Using VASP 6.6.1 with rev-vdW-DF2, we search for the pressure at which the volume per atom of ZnSiN2 (P-6m2) equals 11.941 Å³ within 0.070 Å³. The set of available settings is limited to 0, 2, 4 and 8 GPa.

We start at 0 GPa, which gives 12.063 Å³.

The current value is too high, and pressure lowers the volume per atom. This points towards 2 GPa, where the result is 11.725 Å³.

Neither 0 GPa nor 2 GPa gives a result within the tolerance, even though the target of 11.941 Å³ lies between them and they are adjacent settings. The closest result is that of 0 GPa, namely 12.063 Å³, and a linear estimate places the target at about 0.7 GPa.